Screening crystals of space group Pa-3 for a specified maximum zone-centre phonon frequency without LO shift

Out of 8 crystals of space group Pa-3, the search looks for one with a maximum zone-centre phonon frequency without LO shift of 817.81 cm⁻¹ ± 20.00 cm⁻¹. Each candidate is calculated in turn with PET-OMAD-S in UPET 0.3.1. The table below lists, for each candidate, the mean nearest-neighbour distance obtained in earlier calculations.

```
candidate  mean nearest-neighbour distance (Å)
SiO2                                     1.820
RuS2                                     2.242
PdSb2                                    2.676
PdAs2                                    2.457
GeO2                                     1.925
PdSe2                                    2.487
SnO2                                     2.087
CuBr                                     2.422
```

In earlier results for crystals of space group Pa-3, the maximum zone-centre phonon frequency without LO shift was mostly lower when the mean nearest-neighbour distance was larger. This tendency is used to select among the candidates. The search starts with PdSe2, which gives 191.00 cm⁻¹. Since the result is below target, SiO2 is chosen for its smaller mean nearest-neighbour distance of 1.820 Å. It gives 806.14 cm⁻¹. The search therefore ends with this crystal, having required two runs in total.